I used GLLB-SC in GPAW 26.7.0 to find which of 11 crystals of two elements reaches a minimum direct gap of 2.2 eV. The tolerance was 0.1 eV, and each run covered one candidate. The crystal structures had been relaxed beforehand with r2SCAN+D3(BJ), a different method from the one used here.

Below is the mean atomic mass of each candidate, known before the search.

```
candidate       mean atomic mass (u)
ZrS3 (P2_1/m)                   46.9
GaS (C2/m)                      50.9
PI3 (R-3)                      102.9
SnBr4 (P2_1/c)                  87.7
Bi2S3 (R-3m)                   102.8
SnI4 (P-43m)                   125.3
H4C5 (P2_1/c)                    7.1
SI (Aea2)                       79.5
MoS2 (R3m)                      53.4
BiI (C2/m)                     167.9
AlSe (C2/m)                     53.0
```

I went by a trend seen in earlier results for crystals of two elements. Those with a higher mean atomic mass mostly have a smaller minimum direct gap.

H4C5 came first. Its minimum direct gap is 4.6 eV.

The result is above the target. I moved to a crystal with a higher mean atomic mass, PI3 with 102.9 u. It comes out at 3.3 eV.

Too high, so I picked BiI, whose mean atomic mass is higher at 167.9 u. Its result is 1.3 eV.

A straight line through the last two results puts the target at a mean atomic mass of about 138.7 u. SnI4 comes nearest among those left, at 125.3 u. It gives 2.1 eV.

This is the one. The search among the crystals stops here.